At which biaxial strain in the (001) plane does the mean nearest-neighbour distance of TaAlSiGeO8 (I-4m2) reach 1.747 Å, within 0.001 Å? We answer this with PET-OMat-S calculations in UPET. Keep in mind that runs can be done at -0.5, 0, +0.5 and +1 % and nowhere in between.

A first run at 0 % gives 1.745 Å. Because stretching a crystal usually moves its atoms apart, a value that is too low points to +1 %. That run gives 1.751 Å. A linear estimate from the last two runs points to about +0.33 %, so we run at +0.5 %, the closest setting, and get 1.748 Å. This meets the target within the tolerance, and the search ends.